At which pressure does the lattice parameter a of AlAs (zinc blende) come to 5.5870 Å, within 0.0080 Å? Calculations with r2SCAN in VASP 6.6.1 answer this. No values are stored for settings other than 0, 2, 4 and 8 GPa.

A first calculation at 0 GPa yields 5.6767 Å.
So far the result is too high, and pressure usually shortens the lattice parameters. This points to 4 GPa as the next setting. It gives 5.5878 Å.
This meets the target: at 4 GPa the value is 5.5878 Å, close enough to 5.5870 Å, after two runs in all.